Which strain along [010] under uniaxial stress gives La4Cu2AgAuSe8 (P2) a band gap of 1.091 eV? A deviation of up to 0.007 eV is accepted. The band gap is calculated with PBE+D3(BJ) in SIESTA. PBEsol was used for the relaxation that preceded these calculations. The available settings are -3, -1.5, 0, +1.5 and +3 %. No others can be computed.

Start at -3 %. This gives 0.955 eV. The value from the first run is too low. That run used an extreme setting, so every remaining setting lies on one side. We try 0 % next and get 1.009 eV. A linear estimate from the last two points gives about +4.6 %. We run the closest available setting, +3 %, and get 1.091 eV. This meets the target, 1.091 eV, within the tolerance. The search took three runs.